Crystals of space group I4/mmm that contain carbon: locating a crystal with a chosen transverse speed of sound

This search covers 8 crystals of space group I4/mmm that contain carbon. We seek a transverse speed of sound of 3.942 km/s within 0.050 km/s. Each candidate is calculated in turn with PBEsol in VASP 6.6.1. For each candidate, the known mean atomic mass is given below.

| candidate | mean atomic mass (u) |
|---|---|
| Hf2Nb2PC2N | 76.47 |
| Ti4CN2 | 33.07 |
| Nb2VCN2 | 46.13 |
| TiTa2W2C5 | 83.75 |
| Ti2NbCN2 | 38.11 |
| HfTi2CN2 | 52.37 |
| Zr3C2N | 51.95 |
| Ti2MoCN2 | 38.62 |

Among crystals of space group I4/mmm that contain carbon, those with a higher mean atomic mass mostly have a lower transverse speed of sound, according to earlier results. The search uses this trend.

First, Zr3C2N: the transverse speed of sound is 5.134 km/s.

Too high, so a crystal with a higher mean atomic mass is tried: TiTa2W2C5, at 83.75 u, which gives 3.962 km/s.

The result is close enough to 3.942 km/s, so this is the crystal looked for.